For InCuO2 (P6_3/mmc), the strain along [0001] under uniaxial stress is sought at which the band gap comes to 0.342 eV, with a tolerance of 0.009 eV. Each run uses PBEsol as implemented in FLEUR MaX-R8.1. The available runs are restricted to the settings 0, +1, +2 and +3 %.

The first run, at +3 %, gives 0.160 eV.

Because the initial run was made at the extreme setting and its value was too low, the search could continue in one direction only. At +2 % the value is 0.217 eV.

The last two results, joined by a straight line, reach the target at roughly -0.2 %. At 0 %, the nearest available setting, the result is 0.336 eV.

With this result the target of 0.342 eV is met within the tolerance, and the search ends.